Determination of the share of Se replaced by Te that gives Mo4Se3S5 (Pm) a specified lattice parameter c

This memo describes a search for the share of Se replaced by Te at which Mo4Se3S5 (Pm) has a lattice parameter c of 12.3399 Å, with a tolerance of 0.0200 Å. The calculations use PBE+D3(BJ) in GPAW 26.7.0. Only the following settings can be evaluated: 0, 33.3, 66.7 and 100 %.

The starting point is 66.7 %. The result there is 12.6896 Å.
With the value too high and only one run available, the correct direction is unknown. A run at 100 % gives 12.8212 Å.
As the last step went the wrong way, the next setting, 33.3 %, is chosen on the other side. It gives 12.4800 Å.
The linear estimate based on the last two runs is approximately 6 %. The closest setting that can be used is 0 %, and it yields 12.3323 Å.
This is within the tolerance of the target, and the search ends.

All runs discussed in the preceding text are summarized in the table below, in order of execution.

```
share replaced (%)    c (Å)
66.7                12.6896
100                 12.8212
33.3                12.4800
0                   12.3323
```